Adjusting the biaxial strain in the (0001) plane to set the in-plane stress of MgCdTe2 (P3m1)

The search concerned MgCdTe2 (P3m1): at which biaxial strain in the (0001) plane would its in-plane stress be 0.98 GPa, within 0.10 GPa? It was carried out with PBEsol in GPAW 26.7.0. Only the settings -1.6, -0.8, +0.8 and +1.6 % were open to calculation.

Starting at -1.6 %, the calculation gave -1.10 GPa.

The current result was too low. As more stretching needs more tensile stress, the setting was moved to +0.8 %, where the value came out at 0.53 GPa.

By a linear estimate through the last two points, the target lay at about +1.46 %. At +1.6 %, the nearest setting that could be used, the result was 1.04 GPa.

It fell within the tolerance, so the search stopped at this point.